Picking a crystal by its ionisation energy among sheets that contain tellurium

Take 11 sheets that contain tellurium. We're looking for an ionisation energy of 3.938 eV, to within 0.040 eV. We compute one candidate at a time, with PBEsol in Quantum ESPRESSO. Earlier calculations gave the band gap for every candidate. The table lists them.

```
candidate,band gap (eV)
GaIn2Te3,1.556
BiSbTe3,0.774
Sc2Te2Se,0.528
P2Te2Se,0.574
PbTe,1.116
SnTe,0.489
Bi3SbTe6,0.836
Y2Te2Se,0.761
BiSb3Te6,0.733
Pt2SnTe2Se2S2,1.270
GeSnBi4Te8,0.600
```

Earlier results for sheets that contain tellurium show a pattern. Those with a larger band gap mostly have a higher ionisation energy. We use that to pick the next candidate.

1. Let's begin with BiSbTe3. We get 5.165 eV.
2. The value is too high, so we move to a smaller band gap. We take Sc2Te2Se (0.528 eV) and get 5.155 eV.
3. Above target. Next is SnTe, whose band gap is smaller, at 0.489 eV. We get 3.939 eV.

So this is the crystal we were looking for.